Among 11 films with (11-20) faces that contain germanium, one with an electron affinity of 3.267 eV (tolerance 0.040 eV) is sought. The electron affinity is calculated candidate by candidate using LDA in SIESTA. Structural relaxation was carried out separately, with PBEsol, before these values were calculated. The band gap of each candidate, known from earlier calculations, is listed below.

| candidate | crystal structure | film | band gap (eV) |
|---|---|---|---|
| Si2Ge3Sn(11-20) | P3m1 | 8.1 Å, H-capped | 1.158 |
| GeSnSeS(11-20) | R3m | 6.0 Å | 0.478 |
| Si3Ge2Sn(11-20) | P3m1 | 8.1 Å, H-capped | 1.183 |
| Si2Ge(11-20) | P-3m1 | 5.8 Å, H-capped | 1.410 |
| LiGaGe(11-20) | P6_3mc | 4.2 Å | 0.209 |
| Ge3Sn(11-20) | R3m | 6.3 Å, H-capped | 1.033 |
| ZnGeAsP(11-20) | R3m | 7.8 Å | 0.373 |
| GeSn(11-20) | R-3m | 8.6 Å, H-capped | 0.446 |
| GeSnTeSe(11-20) | R3m | 6.3 Å | 0.435 |
| Ge(11-20) | P6_3/mmc | 8.0 Å, H-capped | 1.443 |
| SiGe(11-20) | wurtzite | 3.9 Å, H-capped | 2.958 |

The choice is guided by earlier results for films with (11-20) faces that contain germanium: in these, the electron affinity is mostly smaller where the band gap is larger.

The search starts with Si2Ge3Sn(11-20), which gives 3.458 eV. The result exceeds the target, so a crystal with a larger band gap is needed. Si2Ge(11-20), with 1.410 eV, gives 3.419 eV. As the result is too high, the search moves to a larger band gap, choosing Ge(11-20) (1.443 eV). This gives 3.264 eV. That matches the target of 3.267 eV, and the search stops after three runs.